# Searching among crystals of space group P4mm for a given mean nearest-neighbour distance

Among 8 crystals of space group P4mm, which reaches a mean nearest-neighbour distance of 2.562 Å to within 0.020 Å? VASP calculations with PBEsol, one candidate at a time, will tell.

The mean atomic mass of each candidate is already known:

```
candidate    mean atomic mass (u)
MnFe2Ni5Pd4                  73.8
CaNb2PbO6                    52.9
Fe2Co3Pt3                   109.2
Hf2Si2PI                     95.2
Mg2Fe3Co3C2                  41.7
TiTaNbCo9                    71.0
TiVCr2C2                     37.8
Ni3PdPt4                    132.9
```

Guide for the choice: in earlier results for crystals of space group P4mm, the mean nearest-neighbour distance was mostly larger where the mean atomic mass was higher.

First run: Mg2Fe3Co3C2, giving 2.023 Å. The value falls short of the target, so the next candidate has a higher mean atomic mass. Fe2Co3Pt3, at 109.2 u, gives 2.512 Å. The result is below the target. We move to a higher mean atomic mass and take Ni3PdPt4 (132.9 u), which gives 2.574 Å. This crystal is the one sought, and the search ends here.